The target here is a strain normal to the plane of 3.46 % for LaFePtGe2 (I-4m2), accepted within 0.30 %. Runs at different values of the biaxial strain in the (001) plane are calculated with MACE-MPA-0 in MACE until one meets it. Only the settings -3, -1.5, +1.5 and +3 % can be computed.

The first run, at +3 %, gives -3.07 %. So far the value is too low. It is known that a crystal that is stretched in a plane usually gets thinner across it, and this points to +1.5 % as the next setting. The run there returns -1.57 %. From the last two runs, a linear estimate puts the target at about -3.5 %. The run is made at -3 %, the nearest available setting, and gives 3.45 %. The search is complete after three runs, because this value is within the tolerance.